The runs below seek the strain along [110] under uniaxial stress at which ScAl2N3 (I-4m2) has a phonon-limited electron mobility at 300 K across the stress of 445 cm²/(V s), within 1 cm²/(V s). All of them were carried out with PBEsol in Quantum ESPRESSO. Mobilities combine HSE06 bands (VASP) with GGA electron–phonon couplings (Quantum ESPRESSO). Calculations in this data set can be run only at -1.5, -1, -0.5 and 0 %, and no intermediate settings are available.

The first run, at 0 %, gives 452 cm²/(V s). The search began at one end of the settings, where the result turned out too high. Only one direction was left open after that, and the following run, at -0.5 %, gave 448 cm²/(V s). A straight line through the last two runs reaches the target at about -0.88 %. The nearest available setting is -1 %, and the run there gives 445 cm²/(V s). With this the search was complete, since the result is within the tolerance.